The aim is to find which of 12 crystals of space group I4/mmm that contain carbon has a density of 11.7 g/cm³, to within 0.4 g/cm³. The density is calculated for one candidate at a time with r2SCAN in VASP 6.6.1. Known values of mean atomic mass for the candidates are as follows.

| candidate | mean atomic mass (u) |
|---|---|
| Li2CN2 | 10.78 |
| Li2As2C | 35.15 |
| Sc2GaC2 | 36.73 |
| TiTa2W2C5 | 83.75 |
| Sc2BC2 | 24.95 |
| ZrTa2C3 | 81.53 |
| TiTa2Cr2C5 | 57.38 |
| Ti2Nb2C3N | 41.45 |
| Hf4CN2 | 107.71 |
| Zn4CI4 | 86.79 |
| LaPt2B2C | 93.78 |
| Ti3CN2 | 30.60 |

The choice is guided by earlier results for crystals of space group I4/mmm that contain carbon: in these, the density is mostly higher where the mean atomic mass is higher. Hf4CN2 is tried first and gives 13.3 g/cm³. Too high, so LaPt2B2C is chosen next for its lower mean atomic mass of 93.78 u. Its result is 11.5 g/cm³. This crystal is therefore the one that was looked for, and no further candidates need checking.